## Searching crystals that contain calcium for a chosen volume per atom

We look for a crystal with a volume per atom of 27.599 Å³ within 0.600 Å³ among 12 crystals that contain calcium. Each candidate gets its own MACE-MPA-0 calculation in MACE. The table below lists the known mean atomic mass of each candidate.

```
candidate      structure  mean atomic mass (u)
Ca2ZrHfS6         Pmc2_1                    54
Ca3ZnO4             R-3m                    31
CaGa2C2             P2/m                    41
SrCaHfTiO6         F-43m                    45
K2Ca2BiAs           P4mm                    74
Ba2Ca2ZnPd3O8     P4/mmm                    54
CaCu2SnSe4           I-4                    75
CaMgO2              Ama2                    24
SrCaHfAlO6         F-43m                    43
Ca2As2O7            C2/m                    31
CaZn3Se4            Amm2                    69
Sr2CaTa3O9          Cmmm                    60
```

Earlier results on crystals that contain calcium guide the search. In that group, crystals whose mean atomic mass is higher mostly have a larger volume per atom.

1. We start with K2Ca2BiAs, which gives 36.460 Å³.
2. We need a lower mean atomic mass and take Ca2ZrHfS6, with 54 u. It returns 21.904 Å³.
3. Fitting a straight line to the last two results places the target at a mean atomic mass of about 62 u. Sr2CaTa3O9, at 60 u, is the closest of those left, and its result is 13.262 Å³.
4. With Sr2CaTa3O9, the value moves the wrong way, which shows that the mean atomic mass is not the only factor. We keep searching. We need a higher mean atomic mass and take CaZn3Se4, with 69 u. It returns 27.899 Å³.

This meets the target 27.599 Å³, so this crystal is the one we look for. The search ends after four runs.